Here the task was to find, among 11 crystals that contain carbon, a crystal with a formation energy of 0.18 eV/atom (tolerance 0.03 eV/atom). We worked through them one by one with r2SCAN+D3(BJ) calculations in the unnamed plane-wave code.

The table below gave the mean nearest-neighbour distance for every candidate, taken from earlier calculations.

| candidate | mean nearest-neighbour distance (Å) |
|---|---|
| CS2 (R-3c) | 1.55 |
| H8C9O (P2_1/c) | 1.17 |
| Se2C (R-3c) | 1.69 |
| Te2H3C4NO (P-1) | 1.36 |
| H3C4S2NO (P-1) | 1.29 |
| H8C9S (P2_1/c) | 1.19 |
| Te2C (R-3c) | 1.90 |
| H3Se2C4NO (P-1) | 1.32 |
| H8SeC9 (P2_1/c) | 1.20 |
| H2C6S2I2O (P-1) | 1.43 |
| CO2 (R-3c) | 1.16 |

Among crystals that contain carbon, earlier results showed a larger mean nearest-neighbour distance mostly going with a higher formation energy, and that guided which candidate we picked.

Our first calculation was for H2C6S2I2O and gave a formation energy of 0.02 eV/atom. It was too low, so we went for a crystal with a larger mean nearest-neighbour distance. That was Se2C, at 1.69 Å, and it came out at 0.67 eV/atom. From the last two results, a straight line gave about 1.49 Å as the mean nearest-neighbour distance to aim for. Among the remaining crystals CS2 was closest, at 1.55 Å, and it gave 0.20 eV/atom. This was the crystal we wanted, so we stopped there.